Searching among crystals that contain indium for a target density of states near the Fermi level

The search covers 14 crystals that contain indium, of which one with a density of states near the Fermi level of 0.121 states/eV per atom, to within 0.010 states/eV per atom, is required. Each candidate is calculated individually with r2SCAN in VASP 6.6.1. The geometries were not optimised in this step, having previously been relaxed with rev-vdW-DF2. The following table lists the candidates together with their known mean atomic mass.

<table>
<tr><th>candidate</th><th>mean atomic mass (u)</th></tr>
<tr><td>InBSbN (Pmm2)</td><td>65.35</td></tr>
<tr><td>In2PN (P-3m1)</td><td>68.66</td></tr>
<tr><td>GaInTeSe2 (Cm)</td><td>94.02</td></tr>
<tr><td>InAgB2C2 (P-3m1)</td><td>44.72</td></tr>
<tr><td>InPN2 (Pmmn)</td><td>43.45</td></tr>
<tr><td>InPbS (R-3m)</td><td>118.03</td></tr>
<tr><td>InB3N4 (P-6m2)</td><td>25.41</td></tr>
<tr><td>InFePBr (P4mm)</td><td>70.39</td></tr>
<tr><td>InBN2 (P-6m2)</td><td>38.41</td></tr>
<tr><td>ScInGeTe4 (R3m)</td><td>106.12</td></tr>
<tr><td>In2CuAg (P4mm)</td><td>100.26</td></tr>
<tr><td>InBSbP (R3m)</td><td>69.59</td></tr>
<tr><td>AgInTe2 (R3m)</td><td>119.47</td></tr>
<tr><td>ScInPI (P4mm)</td><td>79.41</td></tr>
</table>

Among crystals that contain indium, a higher mean atomic mass has in earlier results mostly gone together with a higher density of states near the Fermi level. The search draws on this tendency.

The first candidate is InB3N4, for which the density of states near the Fermi level comes out as 0.081 states/eV per atom. Since the value falls short of the target, the next candidate should have a higher mean atomic mass. The choice falls on InBN2 (38.41 u), which gives 0.121 states/eV per atom. This crystal thus satisfies the criterion, and the search ends here.